## Setting the maximum zone-centre phonon frequency without LO shift of Hf3Se2S4 (P-3m1) by adjusting the biaxial strain in the (0001) plane

This search targets a maximum zone-centre phonon frequency without LO shift of 334 cm⁻¹ (within 1 cm⁻¹) for Hf3Se2S4 (P-3m1) by varying the biaxial strain in the (0001) plane. All runs use PBE+D3(BJ) in GPAW 26.7.0. I could only run calculations at -1, 0, +1 and +2 %, so the answer is restricted to these settings.

A first calculation at 0 % results in 328 cm⁻¹.

This is too low, and a single run does not show which direction to take, so I run a second calculation at -1 %. It gives 334 cm⁻¹.

This is close enough to 334 cm⁻¹ to meet the tolerance, and I stopped there.